### Finding the biaxial strain in the (10-10) plane at which AlInO3 (R32) reaches a chosen mean nearest-neighbour distance

Problem: at which biaxial strain in the (10-10) plane does the mean nearest-neighbour distance of AlInO3 (R32) reach 1.959 Å, within 0.002 Å? We answer this with PBEsol calculations in VASP. Calculations are available only at the following settings: -2, -1, 0, +1 and +2 %.

Starting at 0 %, the calculation yields 1.973 Å. Physics tells us that stretching a crystal usually moves its atoms apart. With the current value too high, the search moves to -2 %, which gives 1.946 Å. Next, a straight line through the two latest points suggests about -1.0 %. The nearest available choice, -1 %, yields 1.959 Å. That value lies close enough to the target of 1.959 Å, and the search stops after three runs.